The question is at which pressure the lattice parameter a of W2Te3Se (P3m1) comes to 3.434 Å, within 0.004 Å. It is settled by MACE-MPA-0+D3(BJ) calculations run in MACE. The settings open to us are limited to 0, 2, 4 and 6 GPa.

Starting at 0 GPa: 3.458 Å. Pressure usually shortens the lattice parameters. With the current value too high, that points to 2 GPa, which gives 3.432 Å. This is within the tolerance, so the search ends. Exactly 3.434 Å would need about 1.85 GPa, interpolated between the runs.